Search over biaxial strain in the (001) plane for a target volume per atom in PtSi (Pnma)

We search for the biaxial strain in the (001) plane at which the volume per atom of PtSi (Pnma) reaches 15.05 Å³ within 0.03 Å³, using PBEsol calculations in the unnamed code. The available settings are limited to -2, -1, 0, +1 and +2 %.

Our starting point is 0 %, with a result of 14.89 Å³. So far the result is too low. From physics, stretching a crystal usually gives it more volume. This points to +2 %, and the run gives 15.21 Å³. The last two runs define a straight line that meets the target at about +1.0 %. We therefore calculate at +1 %, the nearest option, which gives 15.05 Å³. This value is within the tolerance, which ends the search.